# Search over strain along [11-20] under uniaxial stress for a prescribed mean nearest-neighbour distance of SiC (P3m1)

We sought the strain along [11-20] under uniaxial stress at which the mean nearest-neighbour distance of SiC (P3m1) reaches 1.8799 Å, within 0.0007 Å, using PET-MAD-S 1.6 calculations in UPET 0.3.1. Runs are available at -1.6, -0.8, 0, +0.8 and +1.6 % and at no other settings.

A calculation at −1.6 % gives a value of 1.8742 Å. The value obtained so far is too low. Since stretching a crystal usually moves its atoms apart, the next run was made at −0.8 %, which gives 1.8802 Å.

With the target of 1.8799 Å now matched within the tolerance, the search ends after two runs. An interpolation of the results places the exact target of 1.8799 Å at about −0.840 %.